Among 13 films with (010) faces that contain tungsten, a crystal is sought with a surface energy of 3.37 J/m², within a tolerance of 0.05 J/m². The surface energy of each candidate is calculated in turn with PBEsol, using VASP. The table below lists the mean nearest-neighbour distance of each candidate, taken from earlier calculations.

```
candidate	crystal structure	film	mean nearest-neighbour distance (Å)
W2Mo3(010)	Fmmm	6.7 Å	2.66
VWSi3Ge(010)	Amm2	6.8 Å	2.52
NbW3(010)	Cmmm	6.7 Å	2.71
WMoSi4(010)	Cmmm	11.7 Å	2.55
TaWMo2Si8(010)	Cmm2	3.9 Å	2.48
IrWO5(010)	Amm2	7.8 Å	1.87
W2Si3Ge(010)	Amm2	4.6 Å	2.55
TiW(010)	Cmmm	4.5 Å	2.60
TaWMo3(010)	Cm	6.7 Å	2.66
WMo3Si8(010)	Immm	7.8 Å	2.52
TaW2Mo3(010)	Cmm2	9.0 Å	2.68
WMo3(010)	Cmmm	4.4 Å	2.55
WMo4(010)	Fmmm	6.7 Å	2.65
```

Previous results for films with (010) faces that contain tungsten indicate that the surface energy is mostly higher where the mean nearest-neighbour distance is larger. This relation informs the selection.

The first candidate is TiW(010), for which the surface energy comes out as 2.72 J/m².

This result is too low, so a crystal with a larger mean nearest-neighbour distance is taken next: NbW3(010), with a mean nearest-neighbour distance of 2.71 Å. It gives 3.40 J/m².

The result matches the target of 3.37 J/m², so this crystal is the one sought.